We want the biaxial strain in the (001) plane at which VGa (Cmcm) has a density of 7.046 g/cm³, to within 0.006 g/cm³. To find it we run CHGNet 0.3.0 in the chgnet package at several settings. Runs are possible only at -1.5, -0.75, 0, +0.75 and +1.5 %.

A first calculation at 0 % yields 7.016 g/cm³.
The current result is too low. It helps to recall that stretching a crystal usually lowers its density. Following that, we moved to -1.5 %, with a result of 7.087 g/cm³.
From the last two runs, a straight line predicts the target at roughly -0.63 %. The nearest setting on offer is -0.75 %. It yields 7.046 g/cm³.
This is within the tolerance, and the search is complete after three runs.